Problem: find the biaxial strain in the (001) plane for which the strain normal to the plane of ZrTiGe (Cmcm) is −1.1 %, within 0.2 %. Method: calculations with PBEsol, carried out in SIESTA. The available settings are -2.4, -1.2, +1.2 and +2.4 %, and no other values can be run.

We start at +1.2 %. The result is −0.8 %. The value so far is too high. Since a crystal that is stretched in a plane usually gets thinner across it, the next setting to try is +2.4 %, which gives −1.6 %. No setting meets the target. The target of −1.1 % falls between the results for +1.2 % and +2.4 %, two neighbouring settings, yet both miss it by more than the tolerance. The nearest result comes from +1.2 %, at −0.8 %, and a straight line between the two gives roughly +1.6 %.